### Uniaxial stress of Hf2TlC (P6_3/mmc) as a function of strain along [0001] under uniaxial stress

For Hf2TlC (P6_3/mmc), the strain along [0001] under uniaxial stress is sought that gives a uniaxial stress of -3.616 GPa, with a tolerance of 0.700 GPa. All runs use r2SCAN in VASP. The protocol allows calculations at -3, -1.5, +1.5 and +3 % and at no intermediate or further settings.

The first run is made at +3 % and gives 6.368 GPa. At this stage the result is too high, and more stretching needs more tensile stress. Setting +1.5 % is therefore run next. It gives 3.274 GPa. Drawing a straight line through the two latest results puts the target near -1.8 %, so the next run is at -1.5 %. It gives -3.730 GPa. This is within the tolerance, and the search ends.

The runs described above are listed below in the order in which they were carried out.

| strain (%) | uniaxial stress (GPa) |
|---|---|
| 3 | 6.368 |
| 1.5 | 3.274 |
| -1.5 | -3.730 |